### What biaxial strain in the (001) plane gives Zr2NbN3 (Immm) the density we want?

At which biaxial strain in the (001) plane does the density of Zr2NbN3 (Immm) reach 7.63 g/cm³, give or take 0.02 g/cm³? Calculations with PBE in Quantum ESPRESSO can answer that. The choice is limited to the settings that can actually be calculated, namely -1.2, 0, +1.2 and +2.4 %.

We start at 0 % and get 7.53 g/cm³. With the current value too low, we can use a simple physical fact. Stretching a crystal usually lowers its density. Following this, the search moves to −1.2 % and obtains 7.64 g/cm³. That is close enough, and the search ends. An interpolation between the runs suggests that exactly 7.63 g/cm³ would come at about −1.09 %.